Selecting a candidate by substitution energy from arsenic-doped crystals

To find which of 12 arsenic-doped crystals reaches a substitution energy of 1.5 eV (within 0.2 eV), candidates were run one by one with SevenNet-0+D3(BJ) in SevenNet.

The table below lists the change in volume per atom of each candidate, taken from earlier calculations.

```
candidate    crystal structure                      defect  change in volume (%)
Cu2ZnSnSe4               I-42m  As-doped, cell of 40 atoms                  2.16
MoTeSe                   P-6m2  As-doped, cell of 24 atoms                  0.19
Al4GaP5                    R3m  As-doped, cell of 30 atoms                  0.81
MnBi2Te2Se2                 Cm  As-doped, cell of 28 atoms                 -0.47
SbTe                     P-3m1  As-doped, cell of 48 atoms                 -0.69
Mg6ZnCdO8               P4/mmm  As-doped, cell of 32 atoms                 10.96
SiGe4Sn                   P3m1  As-doped, cell of 36 atoms                  0.30
Sb4Se3S3                    Pm  As-doped, cell of 40 atoms                  0.66
Sb4Te5Se                   R3m  As-doped, cell of 40 atoms                 -0.46
IrS2                      Pnma  As-doped, cell of 48 atoms                  0.16
W3MoSe3S5                 P3m1  As-doped, cell of 36 atoms                  0.36
HfNb3O6                    R-3  As-doped, cell of 40 atoms                  2.30
```

As earlier results for arsenic-doped crystals show, a larger change in volume per atom usually means a higher substitution energy. Candidates are chosen with this in mind. Run 1: As-doped SbTe, with 0.3 eV. The value is below target. A larger change in volume per atom should help, so As-doped Sb4Se3S3 (change in volume per atom 0.66 %) was run next and gives 1.1 eV. On a linear estimate, the target corresponds to a change in volume per atom of about 1.33 %. Running As-doped Al4GaP5, the closest remaining candidate at 0.81 %, gives 0.3 eV. Contrary to the trend, As-doped Al4GaP5 moves the result away from the target. The search proceeds with change in volume per atom as a rough guide only. Since the result falls short, As-doped HfNb3O6 is chosen for its larger change in volume per atom of 2.30 %. Result: 5.8 eV. Too high. Moving to a smaller change in volume per atom, the next candidate is As-doped Cu2ZnSnSe4 (2.16 %), which gives 1.4 eV. That matches the target of 1.5 eV, and the search ends after five runs.